The task is to find, among 10 crystals that contain magnesium, a crystal whose maximum zone-centre phonon frequency without LO shift is 315.0 cm⁻¹ within 30.0 cm⁻¹. Each candidate is calculated in turn with PBEsol, using VASP 6.6.1. For each candidate the mean nearest-neighbour distance has been calculated before, and the values are listed in the table.

| candidate | mean nearest-neighbour distance (Å) |
|---|---|
| MgBi (WC type) | 3.13 |
| MgTiO3 (C2/m) | 1.90 |
| Mg4SiSnO8 (F-43m) | 1.87 |
| Mg4Se3S (P-43m) | 2.51 |
| Mg2BeCdS4 (Cm) | 2.28 |
| MgZnS2 (R3m) | 2.35 |
| LuMg (CsCl type) | 3.19 |
| Mg2SiSnO6 (Cm) | 1.84 |
| MgHg3 (Cu3Au type) | 3.12 |
| LiMgAs (half-Heusler) | 2.66 |

Among crystals that contain magnesium, a larger mean nearest-neighbour distance has mostly gone with a lower maximum zone-centre phonon frequency without LO shift in earlier results, and this guides which candidate to try.

We begin with LuMg, and its maximum zone-centre phonon frequency without LO shift is found to be 226.5 cm⁻¹. Since the value is too low, we choose MgHg3, with a smaller mean nearest-neighbour distance of 3.12 Å, and obtain 145.4 cm⁻¹. This result for MgHg3 runs against the rule of thumb, showing that other things besides the mean nearest-neighbour distance matter. The search continues. Since the value is too low, we choose Mg4Se3S, with a smaller mean nearest-neighbour distance of 2.51 Å, and obtain 321.4 cm⁻¹. This is the crystal that meets the target of 315.0 cm⁻¹, and we stop after three runs.